## Finding the right biaxial strain in the (0001) plane for a chosen density in MgZn2O3 (P-3m1)

The goal is a density of 5.543 g/cm³ for MgZn2O3 (P-3m1), give or take 0.020 g/cm³. The question is what biaxial strain in the (0001) plane gets there. We use PBEsol calculations in Quantum ESPRESSO to find out. Runs were possible at a fixed set of settings only. These were 0, +1.5, +3 and +4.5 %.

A first calculation at 0 % gives 5.859 g/cm³. The current value is too high. Here the physics helps, since stretching a crystal usually lowers its density. The next setting is therefore +1.5 %. It gives 5.748 g/cm³. A linear estimate from the last two results points to about +4.3 %. We run the closest setting, +4.5 %, and get 5.540 g/cm³. That meets the target of 5.543 g/cm³, so the search is over.